Here we search 11 crystals of space group I4/mmm for an elastic constant C33 of 234.7 GPa, allowing 10.0 GPa either way. Every calculation is a PET-OMat-S run in UPET, made for one candidate before moving on. The following table lists the volume per atom of the candidates, as found in earlier calculations.

| candidate | volume per atom (Å³) |
|---|---|
| Ca2PbN2 | 18.00 |
| ThAl8Cu4 | 15.71 |
| CaMnBiAs | 24.58 |
| Pd3Ru2Si10 | 15.81 |
| ZrAgGe | 18.75 |
| ZrCr2N3 | 10.28 |
| Nb2CrN3 | 10.46 |
| Al2Ni5Pd | 11.91 |
| Hf2Nb2VN5 | 10.96 |
| FeCo8 | 10.97 |
| FeNi2 | 11.03 |

We are guided by earlier results for crystals of space group I4/mmm: within this group, a larger volume per atom mostly goes with a lower elastic constant C33.

The search opens with Nb2CrN3, which gives 473.2 GPa. To bring the value down, we move to Ca2PbN2, whose volume per atom of 18.00 Å³ is larger. Its result is 152.1 GPa. A straight line through the last two results puts the target at a volume per atom of about 16.06 Å³. Of the candidates left, Pd3Ru2Si10 (15.81 Å³) comes nearest, and it gives 146.5 GPa. With Pd3Ru2Si10 the value has moved the wrong way, which shows that the volume per atom is not the only factor. We carry on with the search. To bring the value up, we move to FeNi2, whose volume per atom of 11.03 Å³ is smaller. Its result is 245.2 GPa. A linear estimate from the last two results points to a volume per atom of roughly 11.54 Å³. Among those not yet tried, Al2Ni5Pd lies nearest with 11.91 Å³, and we obtain 237.3 GPa. That matches the target of 234.7 GPa, so this crystal is the one sought.